## Finding the strain along [001] under uniaxial stress that gives FeCo3Ni3Pt (P4mm) a desired volume per atom

Using UPET 0.3.1 with PET-OMat-S, we looked for the strain along [001] under uniaxial stress at which FeCo3Ni3Pt (P4mm) attains a volume per atom of 11.550 Å³, accepting results within 0.007 Å³. Runs are available at -1, 0, +1 and +2 % and at no other settings.

The first run, at 0 %, gives 11.568 Å³.
The value so far is too high. Since stretching a crystal usually gives it more volume, the next run moved to -1 %, which gave 11.535 Å³.
The search ends without a match. Settings -1 % and 0 % are neighbours, and their results bracket the target of 11.550 Å³ without either falling within the tolerance. The closest is -1 %, with 11.535 Å³. Interpolating linearly between them puts the target at roughly -0.5 %.